The question for BeTe (zinc blende) is at which pressure its elastic constant C12 reaches 41 GPa, within 1 GPa. We answer it with PBEsol calculations in VASP. The calculations can only be run at the following settings: 0, 2, 4 and 6 GPa.

At 6 GPa, the starting point, the result is 62 GPa. Since the first run, made at the end of the range, gave a value that was too high, every setting that could lower it lies on the same side. We take 4 GPa next and find 55 GPa. From a straight line through the two latest points, the target should lie near 0.0 GPa. The closest setting available, 0 GPa, yields 41 GPa. This result is close enough to the target of 41 GPa, and the search stops after three runs.